**The ionisation energy of films that contain phosphorus and the search for a match**

There are 14 films that contain phosphorus to choose from. We want one with an ionisation energy of 5.171 eV, give or take 0.060 eV. Each candidate is calculated in turn with LDA in GPAW 26.7.0.

For each candidate, the band gap comes from earlier calculations. They are listed here.

| candidate | crystal structure | film | band gap (eV) |
|---|---|---|---|
| GaAlP2(100) | Pmn2_1 | 7.7 Å | 1.79 |
| B2PN(11-20) | R3m | 5.8 Å | 1.04 |
| AlInSbP(11-20) | R3m | 8.4 Å | 0.89 |
| B3PN2(100) | Imm2 | 6.9 Å | 1.38 |
| GaP(110) | zinc blende | 7.7 Å | 1.10 |
| In3SbP2(110) | – | 12 Å, Sb at the surface | 0.34 |
| Al2GaP3(010) | Imm2 | 11.7 Å | 1.16 |
| Al2AsP(11-20) | P3m1 | 3.9 Å | 2.03 |
| LiZrSiP(100) | P4/nmm | 3.5 Å | 0.38 |
| B5As2P3(110) | – | 8 Å, As at the surface | 0.30 |
| In3As2P(100) | C2 | 18.9 Å | 0.48 |
| B5P3N2(110) | – | 8 Å, N at the surface | 0.40 |
| BP(11-20) | wurtzite | 6.3 Å | 1.23 |
| Al3AsP2(100) | Imm2 | 5.8 Å | 0.31 |

Earlier results give a useful hint, at least for films that contain phosphorus. The band gaps and ionisation energies mostly move together. So a candidate with a larger band gap likely has a higher ionisation energy.

1. The search begins with GaAlP2(100). The calculation gives 5.892 eV.
2. Too high. GaP(110) has a smaller band gap, namely 1.10 eV, so it comes next. It gives 5.547 eV.
3. A straight line through the last two results puts the target at a band gap of about 0.35 eV. Of the crystals left, In3SbP2(110) comes closest, at 0.34 eV. It gives 4.427 eV.
4. A linear estimate points to a band gap near 0.84 eV. The nearest remaining candidate is AlInSbP(11-20), with 0.89 eV. Its result is 5.159 eV.

That is close enough to 5.171 eV. The search among the crystals ends here.